# Tuning the uniaxial stress of TaNbN2 (P-6m2) through the strain along [0001] under uniaxial stress

The question here is which strain along [0001] under uniaxial stress brings the uniaxial stress of TaNbN2 (P-6m2) to 12.4 GPa within 1.0 GPa, and we address it with PET-OMAD-S in UPET 0.3.1. Runs were possible at -2, -1, +1 and +2 % and at no other settings, which limits the question to these points.

A first calculation at +1 % gives 6.4 GPa. The value so far was too low. Because more stretching needs more tensile stress, the next run used +2 %, which gave 12.5 GPa. This lies within the tolerance, so the search ends here. By interpolation between the runs, the setting for exactly 12.4 GPa is about +1.98 %.